Setting share of Si replaced by P to reach a chosen lattice parameter c in Si8GeC7 (Pm)

At which share of Si replaced by P does the lattice parameter c of Si8GeC7 (Pm) reach 7.668 Å, within 0.003 Å? This is determined here through PBE calculations in the unnamed plane-wave code. Results can be obtained at 0, 3.12, 6.25 and 12.5 %. Intermediate or additional settings are not available.

Starting at 6.25 %, the value obtained is 7.656 Å.

A second run is needed to find the direction, the first value being too low. It is made at 12.5 % and gives 7.601 Å.

Reversing direction after the last step, the next calculation is made at 0 %, giving 7.668 Å.

With this result inside the tolerance, the search stops.